The search runs over 9 crystals that contain phosphorus. The target volume per atom is 20.7 Å³, within 0.4 Å³. One candidate at a time gets a vdW-DF-C09 calculation in SIESTA 5.4.2.

We do know the mean atomic mass of every candidate. The table lists it:

| candidate | structure | mean atomic mass (u) |
|---|---|---|
| GaIn3SbP3 | Pm | 78.61 |
| BPS4 | I222 | 28.34 |
| In2PN | R3m | 68.66 |
| AlBP2 | P-4m2 | 24.93 |
| AlB3PN3 | Cm | 16.55 |
| Al3As2P | P3m1 | 43.63 |
| AlBP2 | P-6m2 | 24.93 |
| GaIn3As2P2 | R3m | 78.25 |
| Al3BP4 | P-43m | 26.96 |

We can lean on earlier results for crystals that contain phosphorus. In those, the volume per atom is mostly larger where the mean atomic mass is higher. So we pick candidates with that in mind. The search begins with GaIn3As2P2. Its volume per atom is 26.1 Å³. The result is too high, so the next mean atomic mass should be lower. Al3As2P has 43.63 u. It gives 22.5 Å³. A linear estimate from the last two points says the mean atomic mass should be about 26.32 u. The closest remaining candidate is Al3BP4, with 26.96 u. Its result is 18.4 Å³. The result is too low, so the next mean atomic mass should be higher. BPS4 has 28.34 u. It gives 20.7 Å³. This meets 20.7 Å³ within the tolerance. So the search has found its crystal.